Finding a chosen ionisation energy among films with (11-20) faces

Here the question is which of 11 films with (11-20) faces gives an ionisation energy of 5.051 eV. A deviation of 0.100 eV is allowed. The ionisation energy is calculated candidate by candidate, using PBEsol in the unnamed code. The table below shows the band gap for each candidate. These values come from earlier calculations.

```
candidate,crystal structure,film,band gap (eV)
Li2BrCl(11-20),P3m1,4.0 Å,5.543
GaInSb2(11-20),R3m,11.2 Å,0.483
Zn2SeS(11-20),P3m1,3.9 Å,2.955
AlBiO3(11-20),R3c,8.0 Å,2.179
AlGa2SbAs2(11-20),P3m1,8.2 Å,0.785
WMoSi2C4(11-20),P3m1,4.6 Å,0.170
CaFeSO(11-20),P6_3mc,5.6 Å,0.182
Al2SbP(11-20),R3m,10.3 Å,0.358
GaHgSbTe(11-20),R3m,6.6 Å,0.273
BaAgP(11-20),P6_3/mmc,8.9 Å,0.625
ZrGe2O6(11-20),P-31m,9.8 Å,3.538
```

Earlier results cover films with (11-20) faces. In them, the ionisation energy is mostly higher where the band gap is larger. This helps decide which candidate to try.

First comes WMoSi2C4(11-20). Its result is 4.887 eV. This lies below the target. A larger band gap should help. Al2SbP(11-20) is taken next, with a band gap of 0.358 eV. The result is 4.990 eV. The value lies within the tolerance. The crystal we wanted has been found.